The task: find the biaxial strain in the (0001) plane at which GaInAs2 (R3m) has a volume per atom of 26.46 Å³, to within 0.04 Å³. Each run is a PBE calculation in CP2K 2026.2. Keep in mind that runs can be done at -1.5, -1, -0.5 and 0 % and nowhere in between.

We start at 0 % and get 26.98 Å³. Because stretching a crystal usually gives it more volume, a value that is too high points to -1 %. That run gives 26.57 Å³. A linear estimate from the last two runs points to about -1.27 %, so we run at -1.5 %, the closest setting, and get 26.37 Å³. The target of 26.46 Å³ lies between the results for -1.5 % and -1 %, yet both miss the tolerance. We therefore report -1.5 %, the closer one, with 26.37 Å³. Drawing a line between the two results, we would reach the target near -1.27 %.